This workflow searches 12 crystals of space group F-43m that contain iridium for a lattice parameter a of 6.5283 Å, accepting results within 0.0500 Å. Each candidate is calculated in turn with LDA in VASP.

Below, the candidates are listed together with their mean atomic mass, which is known beforehand.

| candidate | mean atomic mass (u) |
|---|---|
| ZrGaIr4 | 154.97 |
| ZrAlIr4 | 147.85 |
| ZrZnIr4 | 154.25 |
| MgZrAlIr | 83.68 |
| TiIrWMo | 129.97 |
| ZrAgIr4 | 161.33 |
| MgZrInIr | 105.64 |
| FeCoIrSi | 83.77 |
| TiVIrMo | 96.74 |
| ZrTiIrMo | 106.82 |
| ZrHgIr4 | 176.78 |
| MgZrTlIr | 128.03 |

Earlier results for crystals of space group F-43m that contain iridium show that those with a higher mean atomic mass mostly have a larger lattice parameter a, and this guides the choice of the next candidate.

1. We begin with ZrAlIr4, which gives 7.2612 Å.
2. The result lies above the target. We therefore move to a lower mean atomic mass and try ZrTiIrMo (106.82 u), which gives 6.3222 Å.
3. Since the value is too low, MgZrTlIr is tried next because of its higher mean atomic mass of 128.03 u. Its result is 6.5563 Å.

The value is close enough to 6.5283 Å, so this is the crystal required.